The question is which of 10 crystals of four elements has an effective hole mass of 0.29 mₑ, within 0.06 mₑ. The effective hole mass is calculated for one candidate at a time with GLLB-SC in GPAW 26.7.0. The structures used here are those obtained earlier by relaxation with r2SCAN.

For each candidate, the table below gives the band gap obtained in previous calculations.

```
candidate            band gap (eV)
ZrTiPb2O6 (P4mm)             3.272
Sr3Hf2SnO9 (P4/mmm)          5.527
HfSi4GeN8 (Pm)               4.940
Ba3MgNb2O9 (P-3m1)           5.233
Mg2SiGeN4 (Pc)               5.789
MgCd5SeS5 (Cm)               2.545
BeCdSeS (Pmm2)               2.763
AlGaIn2N4 (Pm)               1.572
Tl3AsSeS2 (Cm)               2.064
MgGeSnS3 (P3m1)              0.706
```

For crystals of four elements, previous calculations indicate that the effective hole mass is mostly larger where the band gap is larger. The candidates are selected on this basis.

ZrTiPb2O6 is calculated first and gives 0.63 mₑ. Being above the target, the result points to a crystal with a smaller band gap. For MgCd5SeS5, with 2.545 eV, the calculation gives 0.56 mₑ. The result exceeds the target. The next candidate is therefore AlGaIn2N4, whose band gap is smaller at 1.572 eV. Its result is 0.43 mₑ. Too high a result calls for a smaller band gap. The candidate MgGeSnS3, at 0.706 eV, gives 0.26 mₑ. The crystal sought has thereby been found, after four runs in total.